At what biaxial strain in its plane does Hf2SnSe3S3 (single layer) have an ionisation energy of 6.11 eV, within 0.03 eV? r2SCAN runs in VASP are used to find out. At -3, -1.5, 0, +1.5 and +3 % a run is possible, and at no other setting.

A first calculation at 0 % returns 6.28 eV. Too high so far. With a single point the direction is unknown, so -3 % is tried next, giving 5.97 eV. From the last two runs, a linear estimate gives roughly -1.6 %. -1.5 % is the nearest setting on offer, and it yields 6.13 eV. This lies within the tolerance. Done in three runs.